For In3CuAu2Sn6 (P3m1), we look for the biaxial strain in the (0001) plane that gives a density of 8.46 g/cm³ (within 0.02 g/cm³). Calculations with PBEsol in GPAW will tell us. Our choice is limited to -0.8, 0, +0.8 and +1.6 %. Any other setting is outside what we can compute.

First try: 0 %. This gives 8.58 g/cm³. We are too high at the moment. Recall that stretching a crystal usually lowers its density. This points us to +1.6 %, which gives 8.43 g/cm³. The target lies between the results at 0 % and +1.6 %. So we try +0.8 %, which lies between them. It gives 8.51 g/cm³. None of the settings gives a result within the tolerance. The target of 8.46 g/cm³ is bracketed by the neighbours +0.8 % and +1.6 %. Of these, +1.6 % comes closest, with 8.43 g/cm³. If we join the two results by a straight line, the target sits at about +1.30 %.

For reference, the next table repeats each run from the text above, in the sequence in which the runs were carried out.

\begin{tabular}{lr}
\hline
strain (\%) & density (g/cm³) \\
\hline
0 & 8.58 \\
1.6 & 8.43 \\
0.8 & 8.51 \\
\hline
\end{tabular}